### Selecting one of the crystals of space group Amm2 that contain nitrogen by its electron–phonon coupling constant

In this exercise, the electron–phonon coupling constant of 10 crystals of space group Amm2 that contain nitrogen is calculated candidate by candidate with PBEsol in the unnamed code, until one is found at 0.288 within 0.004. The Drude plasma energy of each candidate is known from earlier calculations and is listed in the following table.

| candidate | Drude plasma energy (eV) |
|---|---|
| Ta2MoCN2 | 3.59 |
| ZrHfTi2N2 | 3.70 |
| TiTaNbN3 | 3.26 |
| ZrTi3N2 | 3.66 |
| VW2CN2 | 4.38 |
| Ta2NbCN2 | 3.72 |
| Ta3CN2 | 3.74 |
| V3CN2 | 3.34 |
| Nb3CN2 | 3.50 |
| ZrHf2TiN2 | 3.82 |

Earlier results for crystals of space group Amm2 that contain nitrogen show that those with a higher Drude plasma energy mostly have a larger electron–phonon coupling constant as well. This guides the choice of the next candidate.

Starting with Nb3CN2, we obtain 0.306.

The result exceeds the target. We therefore turn to V3CN2, whose Drude plasma energy is lower at 3.34 eV, and obtain 0.290.

This meets the requirement, and the search is complete after two runs.